The task is to find the strain along [0001] under uniaxial stress at which MgZn (P6_3/mmc) has a volume per atom of 18.30 Å³, within 0.02 Å³, using PBE calculations in VASP 6.6.1. Not every setting is open to calculation. Runs can be carried out at -1.2, 0, +1.2 and +2.4 % only.

To begin with, a calculation at +2.4 % yields 18.44 Å³. The result so far is too high, and physics points the way: stretching a crystal usually gives it more volume. Moving accordingly to +1.2 % gives 18.31 Å³. This run at +1.2 % gives 18.31 Å³, close enough to 18.30 Å³. The search took two runs.